Our goal here is a mean nearest-neighbour distance of 2.741 Å for Pd (fcc), within 0.001 Å. We vary the biaxial strain in the (001) plane and calculate each setting with WC in Quantum ESPRESSO. The runs are limited to 0, +0.75, +1.5 and +2.25 %, and nothing in between.

The first run, at +0.75 %, gives 2.746 Å.

We're above the target, but with a single run we can't tell which direction helps. So we run at +2.25 % and get 2.736 Å.

If we draw a straight line through the last two points, it reaches the target near +1.50 %. We run the closest available setting, +1.5 %, and get 2.741 Å.

We are within the tolerance now, so we can stop. In total it takes three runs.